This search looks for the biaxial strain in the (100) plane that brings the density of ZnAlRe2Mo2 (Cm) to 11.695 g/cm³, to within 0.020 g/cm³, using PBE calculations in CP2K 2026.2. The set of permitted settings is limited to 0, +1.2, +2.4 and +3.6 %.

At 0 %, the first run yields 12.059 g/cm³. The result is too high, and because stretching a crystal usually lowers its density, the search moves to +2.4 %. This run gives 11.819 g/cm³. From the last two runs, a linear estimate places the target at about +3.6 %. At +3.6 %, the nearest setting available, the result is 11.689 g/cm³. That lies within the tolerance, which ends the search.